At which strain along [001] under uniaxial stress does AlGa3O6 (Cm) have a volume per atom of 10.218 Å³, within 0.006 Å³? Calculations with PET-MAD-S 1.6 in UPET 0.3.1 provide the answer. It is worth keeping in mind that the runs are limited to a fixed set of settings, namely -1, 0, +1 and +2 %.

A first calculation at 0 % yields 10.177 Å³. As stretching a crystal usually gives it more volume, and the present value is too low, the search moves towards +2 %. With this setting we obtain 10.261 Å³.

The linear estimate from the last two runs is about +1.0 %. The nearest available setting is +1 %, and there the value is 10.221 Å³. This result is close enough to the target of 10.218 Å³, and the search stops after three runs.

Each run mentioned above appears in the table that follows, in the sequence in which it was carried out.

| strain (%) | volume per atom (Å³) |
|---|---|
| 0 | 10.177 |
| 2 | 10.261 |
| 1 | 10.221 |